Which of 9 crystals that contain lithium has an elastic constant C13 of 74 GPa, within 2 GPa? The elastic constant C13 is calculated with PBEsol in SIESTA 5.4.2, one candidate at a time.

The formation energy of the candidates, from earlier calculations, is as follows.

| candidate | formation energy (eV/atom) |
|---|---|
| BaLiPdH3 (P6_3/mmc) | -0.5855 |
| LiInO2 (R-3m) | -1.8389 |
| LiYO2 (I4_1/amd) | -3.0910 |
| Li3VO4 (I-42m) | -2.4710 |
| Li2Zn4PdPt (R-3m) | -0.5437 |
| LiAgO (P4/mmm) | -0.9578 |
| CaLi4CdSi2 (R-3m) | -0.2493 |
| Li2InPTe (P4/mmm) | -0.4926 |
| Li2AlGaGe2 (R3m) | -0.2960 |

Earlier results for crystals that contain lithium show that those with a higher formation energy mostly have a lower elastic constant C13. This guides the choice.

We begin with CaLi4CdSi2. Its elastic constant C13 comes out as 19 GPa. This is too low, so the next candidate should have a lower formation energy: Li3VO4, with -2.4710 eV/atom. It gives 54 GPa. The result is below the target. We therefore turn to a crystal with a lower formation energy, namely LiYO2 (-3.0910 eV/atom), and obtain 75 GPa. Since this result lies within the tolerance, this crystal is the one sought.